TaNbVCN2 (Amm2): locating a target in-plane stress as a function of biaxial strain in the (010) plane

This search addresses the biaxial strain in the (010) plane at which TaNbVCN2 (Amm2) attains an in-plane stress of 15.4 GPa (tolerance 2.0 GPa), using UPET 0.3.1 at the PET-OMat-S level. Runs could be performed at -3, -1.5, +1.5 and +3 % only.

An initial run at -3 % yields -16.8 GPa. The current value was too low. Given that more stretching needs more tensile stress, a run at -1.5 % was carried out, and -8.1 GPa was found. A straight line through the last two runs reaches the target at about +2.6 %. The nearest available setting, +3 %, gives 14.6 GPa. The target of 15.4 GPa is thus met within the tolerance, and no further runs were required.

The runs are summarized below in chronological order.

| strain (%) | in-plane stress (GPa) |
|---|---|
| -3 | -16.8 |
| -1.5 | -8.1 |
| 3 | 14.6 |